**Finding the isotropic strain at which SnTe (rock salt) reaches a target volume per atom**

To find the isotropic strain at which the volume per atom of SnTe (rock salt) is 35.77 Å³, within 0.40 Å³, I ran a series of calculations with PBE in the unnamed code. Runs are possible only at -1.05, 0, +0.17, +1.05, +1.49, +1.72, +2.96, +5.32 and +5.85 %, so that is the set of settings to choose from.

I started at 0 % and got 32.91 Å³.

The value so far was too low, and since a stretched lattice has more volume per atom, the next setting had to lie on the side that corrects this. I chose +1.49 %, which gave 34.40 Å³.

The last two runs, joined by a straight line, point to about +2.86 %. I ran the nearest setting available, +2.96 %, which came out at 35.92 Å³.

Since this lies within the tolerance, the search was complete after three runs.